Selection of a crystal with a given band gap from crystals that contain nitrogen

The task is to find, among 8 crystals that contain nitrogen, one whose band gap equals 2.07 eV within 0.08 eV. Each candidate is calculated in turn with CP2K at the optB88-vdW level. Prior to these calculations, all structures were relaxed using PBE. For each candidate, the mean atomic mass is available in advance, as shown below.

```json
[
  {"candidate": "ScAlGaN3", "structure": "C2/c", "mean atomic mass (u)": 30.61},
  {"candidate": "Hf2NbN3", "structure": "P-3m1", "mean atomic mass (u)": 81.98},
  {"candidate": "ScAl2BN4", "structure": "Pm", "mean atomic mass (u)": 20.72},
  {"candidate": "ZrHf2CN2", "structure": "P-3m1", "mean atomic mass (u)": 81.37},
  {"candidate": "Ti3Ta3C4N2", "structure": "P4mm", "mean atomic mass (u)": 63.54},
  {"candidate": "Zr3Hf3N8", "structure": "Imm2", "mean atomic mass (u)": 65.80},
  {"candidate": "ScAlGaN3", "structure": "Imm2", "mean atomic mass (u)": 30.61},
  {"candidate": "Sc5InN6", "structure": "Cmmm", "mean atomic mass (u)": 35.30}
]
```

In earlier results for crystals that contain nitrogen, the mean atomic mass and the band gap mostly change in opposite directions: a higher mean atomic mass is accompanied by a smaller band gap. The choice of candidates follows this trend. The first crystal calculated is Sc5InN6, with a band gap of 0.42 eV. Since the result is too low, a lower mean atomic mass is required. The candidate ScAl2BN4 (20.72 u) gives 3.11 eV. Too high a value calls for a higher mean atomic mass, and ScAlGaN3 (C2/c), with 30.61 u, is calculated next, yielding 2.05 eV. The target, 2.07 eV, is met by this crystal, which is therefore the one sought.